To find which of 11 crystals that contain hafnium reached a mean nearest-neighbour distance of 2.278 Å, within 0.030 Å, candidates were calculated singly with PBEsol in VASP 6.6.1.

The known mean atomic mass of the candidates is shown in the following table.

\begin{tabular}{lrr}
\hline
candidate & structure & mean atomic mass (u) \\
\hline
HfSi2Ge2C & P3m1 & 65.3 \\
HfTiNi6 & P-6m2 & 72.3 \\
Ba3HfSn2S9 & Cmmm & 74.4 \\
RbScHf2O6 & P4/mmm & 58.3 \\
HfTi & R-3m & 113.2 \\
ZrHf3Si2N2 & Pm & 88.9 \\
HfV2O6 & C2 & 41.8 \\
Hf4TiN5 & R-3m & 83.2 \\
Hf2CdCuO6 & R3 & 62.9 \\
Hf2GeN4 & R3m & 69.4 \\
Hf2Mo2CN3 & P3m1 & 75.4 \\
\hline
\end{tabular}

Previous calculations on crystals that contain hafnium had shown a tendency for the mean nearest-neighbour distance to be larger when the mean atomic mass was higher. That tendency guided which candidate came next.

The calculation for RbScHf2O6, the first candidate, gave 2.112 Å.

With the result too low, the next pick was Hf2GeN4, whose mean atomic mass was higher at 69.4 u. It gave 1.969 Å.

With Hf2GeN4, the result drifted away from the target, showing that the mean atomic mass was not the whole story. The search carried on. Since the value was below the target, ZrHf3Si2N2 was tried next, with a higher mean atomic mass of 88.9 u. The result was 2.295 Å.

With that result, the search had found its crystal after three runs.